# Selecting, from crystals of three elements, a crystal of given minimum direct gap

The question considered here is which of 13 crystals of three elements reaches a minimum direct gap of 1.6 eV to within 0.1 eV. Calculations in VASP with r2SCAN address it, candidate by candidate.

The volume per atom of each candidate is known from earlier calculations and is listed in the following table.

| candidate | volume per atom (Å³) |
|---|---|
| NbVO5 (Cc) | 11.2 |
| HfSiO4 (P-4m2) | 10.1 |
| TaInO4 (Cmmm) | 12.4 |
| Cd3Te2S (Cm) | 31.7 |
| Zn2CdS3 (Imm2) | 21.3 |
| Al3Ga2As5 (I-4m2) | 22.8 |
| K2SnF6 (P-3m1) | 15.2 |
| In4AsP3 (Pm) | 26.4 |
| AlGa4Sb5 (R3m) | 29.0 |
| ZrSnO4 (Cmmm) | 12.6 |
| Al5B2N7 (R3m) | 9.2 |
| LiInS2 (I-42d) | 22.8 |
| Ca2ZnAs2 (I4/mmm) | 28.2 |

As earlier results for crystals of three elements show, those with a larger volume per atom mostly have a smaller minimum direct gap, and this relationship informs the order in which candidates are examined.

1. For AlGa4Sb5, the first crystal considered, the minimum direct gap comes out as 0.5 eV.
2. Since the result falls short of the target, the next candidate is chosen with a smaller volume per atom. This is Al3Ga2As5, with a volume per atom of 22.8 Å³, and its calculation yields 1.6 eV.

With this result, the crystal sought has been found, the target of 1.6 eV having been met after two runs.